The task was to identify which of 12 crystals that contain arsenic has a minimum optical phonon frequency of 28 cm⁻¹ within 4 cm⁻¹. The minimum optical phonon frequency was computed successively for individual candidates with HSE06 in the unnamed code.

For each candidate, the volume per atom is already available from earlier calculations and is given in the table below.

```
candidate   structure  volume per atom (Å³)
B2AsN           P-4m2                   9.4
Sr2NiCuAs2      P-6m2                  22.0
ZnBiAsSe          R3m                  30.1
ZnSnAs2         I-42d                  25.5
ZnSnAsP           R3m                  24.2
Cd2Si2AsP3         C2                  21.9
LuScAs2O8       I-4m2                  12.1
MoAs         P6_3/mmc                  15.8
MgSiAs2         I-42d                  23.4
InAsF6            R-3                  16.9
Fe3As        P6_3/mmc                  13.1
Ta6As5P         P-62m                  16.9
```

Earlier results establish a tendency within crystals that contain arsenic: those with a larger volume per atom mostly have a lower minimum optical phonon frequency. The candidates were chosen with this in mind.

The search started with MoAs, whose minimum optical phonon frequency comes out as 105 cm⁻¹.

As the result exceeds the target, we turned to a crystal with a larger volume per atom, namely Cd2Si2AsP3 (21.9 Å³), which yields 65 cm⁻¹.

Linear estimation from the two most recent results points to a volume per atom of about 27.5 Å³. Among the remaining crystals, ZnSnAs2, with 25.5 Å³, is closest and gave 66 cm⁻¹.

The result for ZnSnAs2 runs counter to the rule of thumb, and the volume per atom therefore cannot be the only consideration. To lower the result, we selected a crystal with a larger volume per atom: ZnBiAsSe, at 30.1 Å³. Its calculation yields 30 cm⁻¹.

The target is met by ZnBiAsSe, which gives 30 cm⁻¹.